# Finding the biaxial strain in the (100) plane that gives BaLi4MgSi2 (Pmm2) a chosen volume per atom

For BaLi4MgSi2 (Pmm2), the task is to find the biaxial strain in the (100) plane at which the volume per atom equals 19.298 Å³ to within 0.060 Å³. The runs below are PBEsol calculations done in VASP 6.6.1. You may choose only among -3.6, -2.4, -1.2 and 0 %, since no other settings can be run.

The search begins with a run at 0 %, which gives 20.454 Å³. At this point the value is too high. It is known that stretching a crystal usually gives it more volume, so the search moves to −2.4 %. The result there is 19.695 Å³.

A straight line through the last two runs reaches the target at about −3.7 %. The nearest available setting is −3.6 %, which gives 19.328 Å³. This meets the tolerance, and the search finishes.